Runs with TPSS in Quantum ESPRESSO 7.5 were made to find the biaxial strain in the (0001) plane at which K3P (P6_3/mmc) had a minimum direct gap of 0.33 eV, within 0.01 eV. The crystal structures had been relaxed with r2SCAN before these calculations. Calculations could be carried out only at 0, +1.2, +2.4 and +3.6 %.

The search began at 0 %, which gave 0.43 eV.
A value that was too high came from the first run, which had used the setting at the end of the range. The search therefore continued with +2.4 % on the only side left, and this run gave 0.33 eV.
This value was accepted as within the tolerance, which ended the search.